Search for the biaxial strain in the (001) plane that gives AlBN2 (Cm) a target in-plane stress

At which biaxial strain in the (001) plane does AlBN2 (Cm) have an in-plane stress of -5.8 GPa? A deviation of up to 0.5 GPa is accepted. The search uses LDA calculations run in CP2K. Runs are possible only at the following settings: -1, -0.5, +0.5 and +1 %.

Run 1: +1 %. Result: 5.2 GPa. The current value is too high. It is known that more stretching needs more tensile stress. The next setting is chosen on that basis. The run uses +0.5 %. It gives 2.6 GPa.

By a straight line through the last two points, the target lies near -1.12 %. -1 % is the nearest setting available. It yields -5.6 GPa. This value is within the tolerance around the target of -5.8 GPa. The search is complete after three runs.

Every run described above appears in the next table. The order matches the order of the calculations.

```
strain (%)  in-plane stress (GPa)
1                             5.2
0.5                           2.6
-1                           -5.6
```